The question here is at which pressure the band gap of Cu2WSe2S2 (Fmm2) reaches 0.692 eV, within 0.030 eV. Calculations with PBE+D3(BJ) in GPAW answer it. Keep in mind that we can only run the calculations at 0, 2, 4 and 6 GPa, so the answer has to be one of those settings.

The first run, at 0 GPa, gives 1.171 eV.

Starting at an extreme setting has a useful consequence here: the value was too high, so every remaining candidate lies on the same side. The next run used 4 GPa and returned 0.696 eV. That is close enough to 0.692 eV, so no further runs were needed.